## Selecting from crystals that contain calcium by density

Sought here is a crystal among 13 crystals that contain calcium with a density of 8.824 g/cm³, within 0.100 g/cm³. Values come from CHGNet 0.3.0 in the chgnet package, one candidate at a time.

Listed below: the known mean atomic mass of all candidates.

```
candidate	structure	mean atomic mass (u)
CaPb3	Cu3Au type	165.4
BaSrCa2Ti4O12	I4/mmm	34.4
CaPdF4	I4/mcm	37.1
CaSnSeO2	Amm2	54.0
BaCaNbFeO6	F-43m	42.2
SrCaO4	I422	31.9
CaIn2As2	P6_3/mmc	83.9
Ca2SiO4	Pnma	24.6
Ca2AuAs	Heusler	88.0
CaMnSn	P4/nmm	71.2
SrCaScVO6	I-4	32.0
CaSnB2O6	R-3	27.6
Ca2Zn2SeS3	P3m1	48.3
```

The choice is guided by earlier results for crystals that contain calcium: where the mean atomic mass is higher, the density is mostly higher too. First up: SrCaScVO6, with a density of 4.344 g/cm³. Too low. Turning to a higher mean atomic mass, the next candidate is Ca2AuAs (88.0 u), which gives 6.017 g/cm³. With the value too low, CaPb3 is tried next for its higher mean atomic mass of 165.4 u. Result: 8.893 g/cm³. After three runs, CaPb3 gives 8.893 g/cm³, which meets the target of 8.824 g/cm³.